Search over the biaxial strain in its plane for Bi2IBrCl4 (single layer), target effective hole mass 3.02 mₑ, tolerance 0.02 mₑ. Method PBEsol, program VASP. Available settings for the runs: 0, +0.5, +1 and +1.5 %. No other values can be run.

Run 1, at +1 %, gives 2.91 mₑ. With the value too low and only one run so far, the next run is at +1.5 %. It gives 3.02 mₑ. The target was 3.02 mₑ, and this result is within tolerance. Done.